The question is at which strain along [0001] under uniaxial stress the volume per atom of ScInN2 (R-3m) reaches 12.29 Å³, within 0.01 Å³. I answered it with PBE calculations in VASP. The available settings for runs are -0.75, 0, +0.75 and +1.5 %, and no others.

At +0.75 %, the first run gives 12.34 Å³. The value so far is too high. Since stretching a crystal usually gives it more volume, the next run was 0 %, which gave 12.28 Å³. The result is within the tolerance. The search is finished after two runs. Exactly 12.29 Å³ would correspond to about +0.125 %, by interpolation between the runs.